**A target net spin moment per atom among crystals of three elements**

Among 12 crystals of three elements, the task is to find a crystal whose net spin moment per atom is 1.070 μB to within 0.040 μB. The net spin moment per atom is calculated with PBE, in VASP 6.6.1, candidate by candidate. Earlier calculations give the following mean nearest-neighbour distance for each candidate.

| candidate | mean nearest-neighbour distance (Å) |
|---|---|
| AlCoCu (P3m1) | 2.50 |
| FeNi3B2 (Fmm2) | 2.13 |
| ScNbFe4 (F-43m) | 2.57 |
| NdRh2As2 (P4/nmm) | 2.63 |
| Li8CoO6 (P6_3cm) | 1.91 |
| MnCdTe2 (I-42d) | 2.77 |
| Fe2Pd3Pt3 (P4mm) | 2.75 |
| CoCuRu2 (P-6m2) | 2.56 |
| MnNi2Si (Heusler) | 2.47 |
| Ti3VO8 (P-4m2) | 1.94 |
| Fe3Co3Ni4 (P4mm) | 2.49 |
| TmNi2Si2 (I4/mmm) | 2.45 |

Earlier results suggest that, within crystals of three elements, the net spin moment per atom is mostly larger where the mean nearest-neighbour distance is larger. This informs the next choice.

Starting with FeNi3B2, the calculated net spin moment per atom is 0.346 μB. As the value is below the target, ScNbFe4 is chosen next for its larger mean nearest-neighbour distance of 2.57 Å. It yields 0.962 μB. A linear estimate from the last two results places the target near a mean nearest-neighbour distance of 2.65 Å. The closest remaining candidate is NdRh2As2, at 2.63 Å, which gives 0.703 μB. Against the rule of thumb, NdRh2As2 lands further from the target. The mean nearest-neighbour distance alone does not decide the outcome, and the search goes on. As the value is below the target, MnCdTe2 is chosen next for its larger mean nearest-neighbour distance of 2.77 Å. It yields 1.250 μB. A straight line through the last two results puts the target at a mean nearest-neighbour distance of about 2.72 Å. Of those left, Fe2Pd3Pt3 comes nearest (2.75 Å) and gives 1.084 μB. This crystal is the one sought, and the search ends.